For MgAu (CsCl type), the density should reach 11.00 g/cm³, within 0.06 g/cm³. The pressure needed is found with LAK in VASP. The choice is limited to 0, 4, 8 and 12 GPa, since runs are possible only there.

A first run at 0 GPa yields 10.10 g/cm³. So far the result is too low, and pressure raises the density. The search therefore continues with 8 GPa, giving 10.99 g/cm³. This meets the target of 11.00 g/cm³ within the tolerance after two runs.